Target: a volume per atom of 27.06 Å³ (tolerance 0.08 Å³) for GeSb2Te2Se2 (I-4m2), adjusted through the pressure. Method: LDA, VASP. The computed settings are restricted to 0, 1, 2 and 4 GPa.

Starting at 2 GPa, the calculation gives 26.13 Å³. The value obtained so far is too low, and pressure lowers the volume per atom. The search therefore moved to 0 GPa, where the result is 27.05 Å³. This value lies within the tolerance of the target, and the search stops here.